This part of the data set records a search for the biaxial strain in the (110) plane that brings the density of TaFePb2O6 (P4/mmm) to 9.507 g/cm³, to within 0.020 g/cm³, using calculations with SevenNet-0 in SevenNet. Because runs are possible only at -3.6, -2.4, -1.2 and 0 %, any setting outside this list lies beyond what the data set can address.

The initial run is made at 0 % and gives 9.375 g/cm³. The value so far was too low, and since stretching a crystal usually lowers its density, the search moved to -1.2 %, which gave 9.513 g/cm³. As this lies within the tolerance of the target, the search ended at this point.